Out of 13 crystals that contain copper, which one has an effective hole mass of 0.24 mₑ within 0.06 mₑ? Candidates are calculated one at a time with PBEsol in ABINIT 10.8.3 to answer this. The candidates and their band gaps, as obtained in earlier calculations, are as follows:

| candidate | structure | band gap (eV) |
|---|---|---|
| LiCuO | Cmme | 1.01 |
| LuCuNCl | P3m1 | 1.48 |
| MgZnGaCuS4 | I-4 | 1.46 |
| Cu2AgI3 | I-4m2 | 0.99 |
| AlInCu2O4 | P2/m | 1.04 |
| LiCu3O2 | R-3m | 1.20 |
| Cu3AgO2 | R-3m | 0.68 |
| Mg2GaCuS4 | I-42m | 1.59 |
| NaCuH2Se2 | C2 | 1.87 |
| NaCuH2O2 | C2 | 1.90 |
| Al2CuAgSe4 | I-4 | 0.90 |
| LiIn2CuSe4 | I-4 | 0.45 |
| NaCu3O2 | R-3m | 1.26 |

In earlier results for crystals that contain copper, those with a larger band gap have mostly had a larger effective hole mass as well, and this guides the choice here.

For the first candidate, LiCuO, the calculated effective hole mass is 0.75 mₑ.

As the result lies above the target, the search continues with Cu3AgO2, where the band gap is smaller at 0.68 eV, and obtains 0.47 mₑ.

The result is too high, so a crystal whose band gap is smaller comes next. That is LiIn2CuSe4 (0.45 eV), which gives 0.21 mₑ.

Since this meets the target value 0.24 mₑ, the search is finished.